The question is at which share of P replaced by N the lattice parameter a of BP (zinc blende) reaches 4.364 Å, within 0.050 Å. This is answered by calculations with PBE in VASP. Only a fixed set of settings can be used for the runs, namely 0, 25, 50, 75 and 100 %.

At 0 %, a value of 4.546 Å is obtained. The first run was made at an extreme of the available settings, and its result was too high. Only settings on one side therefore remain, so 50 % was tried next. This gave 4.124 Å. A linear estimate from the last two runs puts the target at about 22 %. The closest setting available, 25 %, was used and gives 4.339 Å. The target of 4.364 Å is thus met within tolerance, and the search stops here.